I look among 8 films that contain phosphorus for one with a minimum direct gap of 1.63 eV, within 0.03 eV. Each candidate is calculated separately with r2SCAN+D3(BJ) in the unnamed plane-wave code.

For each candidate, the mean nearest-neighbour distance is known from earlier work, and I collect the values in the following table.

```
candidate,crystal structure,film,mean nearest-neighbour distance (Å)
GaInP2(11-20),P3m1,6.0 Å,2.3780
Ga3Sb2P(010),Imm2,18.7 Å,2.4507
Si6P2N4O3(010),–,"8 Å, P at the surface",1.6984
GaIn2AsP2(010),Cc,6.2 Å,2.4128
GaInAsP(11-20),R3m,12.4 Å,2.4089
LiZnP(110),half-Heusler,6.1 Å,2.4056
AlGa2P3(100),Imm2,11.7 Å,2.3321
Al2SbP(11-20),R3m,14.4 Å,2.4239
```

In earlier results for films that contain phosphorus, the mean nearest-neighbour distance and the minimum direct gap mostly move in opposite directions: a larger mean nearest-neighbour distance usually means a smaller minimum direct gap. I let this guide the search.

1. Starting with AlGa2P3(100), I find 1.78 eV.
2. This is too high, so I take a crystal with a larger mean nearest-neighbour distance next: Al2SbP(11-20), whose mean nearest-neighbour distance is 2.4239 Å. It gives 1.22 eV.
3. The last two results, joined by a straight line, point to a mean nearest-neighbour distance of about 2.3567 Å. I pick GaInP2(11-20), the nearest remaining candidate with 2.3780 Å, which gives 1.62 eV.

So this crystal is the one I wanted, and I stop here.